### Finding the thickness of a film with (110) faces at which RbBr (rock salt) reaches a given ionisation energy

Consider RbBr (rock salt). Calculations with PBE0@PBE in GPAW are used to find the thickness of a film with (110) faces at which its ionisation energy equals 6.810 eV, to within 0.009 eV. The calculations were done on structures relaxed beforehand with a separate method, PBEsol. Runs are available only at 4.8, 9.7, 14.5 and 19.4 Å, and no intermediate settings may be used.

A first calculation at 4.8 Å yields 7.006 eV. The value from the first run, made at an extreme setting, is too high. Because no setting lies further out on that side, the search must turn toward the others, and the next run, with 14.5 Å, gives 6.786 eV. Since the target falls between the values at 4.8 Å and 14.5 Å, we try 9.7 Å, a setting in between, and obtain 6.808 eV. That is close enough to 6.810 eV to meet the tolerance, and the search is therefore finished.